The target is a shortest interatomic distance of 3.294 Å for TlBr (CsCl type), with a tolerance of 0.002 Å. The shear strain ε_xy is varied between runs, each calculated with LDA in the unnamed code. At settings other than 0, +0.57, +0.86, +1.14, +1.43, +1.71 and +2 %, no runs could be done.

The calculation at +1.14 % serves as a starting point and gives 3.300 Å. Being too high, the result calls for a change of setting whose direction is not yet known. The run at +1.43 % gives 3.294 Å. This result is close enough to the target of 3.294 Å, so the search stops here, after two runs in total.